Among 14 crystals that contain nitrogen, we look for an elastic constant C33 of 444 GPa within 20 GPa. Candidates are run one after another, with PET-OMAD-S in UPET. The table lists the formation energy of each candidate from earlier calculations.

| candidate | formation energy (eV/atom) |
|---|---|
| Sc2GaN3 (P-3m1) | -1.440 |
| GaInSb2N4 (R3m) | 0.403 |
| ZrSiGe4N8 (R3m) | -0.458 |
| Al3Ga5As5N3 (P3m1) | -0.257 |
| Ta5NbN6 (P-6) | -1.322 |
| Ga8SbP5N2 (R3m) | -0.201 |
| TiMoCN (P4/mmm) | -0.757 |
| Zr2HfN3 (P-3m1) | -1.970 |
| AlGa3P2N2 (P3m1) | -0.332 |
| Zr2Nb2VN5 (R3m) | -1.472 |
| CsAu3IN (P3m1) | 0.098 |
| GaBN2 (R3m) | -0.593 |
| YAl2Ga3N6 (P3m1) | -0.954 |
| Sr6TeCN2 (P4/mmm) | -0.424 |

Among crystals that contain nitrogen, formation energy and elastic constant C33 mostly move in opposite directions: a higher formation energy tends to mean a lower elastic constant C33. This guides our choice.

We start with GaBN2, which gives 644 GPa.

This is too high, so we pick a crystal with a higher formation energy: CsAu3IN, at 0.098 eV/atom. It gives 11 GPa.

Fitting a straight line to the last two results points to about -0.375 eV/atom in formation energy. Among those left, AlGa3P2N2 is nearest with -0.332 eV/atom. Its result is 251 GPa.

Below target. ZrSiGe4N8 has a lower formation energy, -0.458 eV/atom, and gives 454 GPa.

This crystal fits, and the search is done after four runs.